### A search for a set volume per atom across crystals of two elements

We search 10 crystals of two elements for a volume per atom of 28.3 Å³ within 0.7 Å³, running r2SCAN in the unnamed code on one candidate after another.

The mean atomic mass is known beforehand for each candidate:

| candidate | structure | mean atomic mass (u) |
|---|---|---|
| HgTe | I-4m2 | 164.09 |
| CdTe | CsCl type | 120.00 |
| BP | rock salt | 20.89 |
| ZnO | P6_3mc | 40.69 |
| InN | zinc blende | 64.41 |
| TaSb | zinc blende | 151.35 |
| ZnS | R3m | 48.72 |
| Ta4O | P4/mmm | 147.96 |
| CdS | P4/mmm | 72.23 |
| FeNi3 | Cu3Au type | 57.98 |

Earlier results show a trend within crystals of two elements. A higher mean atomic mass mostly comes with a larger volume per atom, which points to the next candidate. First, BP yields 10.1 Å³. Too low. The next choice is Ta4O, with a higher mean atomic mass of 147.96 u, and it returns 15.4 Å³. Below target. Next comes HgTe, with a higher mean atomic mass (164.09 u), and the result is 28.0 Å³. That result matches the target within the tolerance, and this crystal is the one the search looks for.